**How the biaxial strain in the (001) plane sets the band gap of TiSiO4 (F-43m)**

At what biaxial strain in the (001) plane does the band gap of TiSiO4 (F-43m) reach 4.946 eV, to within 0.010 eV? Calculations with TASK in GPAW 26.7.0 answer the question. Before any of these values were calculated, the structures were relaxed using r2SCAN. The calculations can only be run at a fixed set of settings, however: -1.5, 0, +1.5 and +3 %.

Starting at 0 %, we obtain 5.065 eV. That is too high, and a single run does not show which way to go, so a second is made at -1.5 %. It gives 5.068 eV. That was the wrong direction, so the next run is on the other side, at +1.5 %, and gives 4.947 eV. This falls within the tolerance of the target, and the search ends after three runs.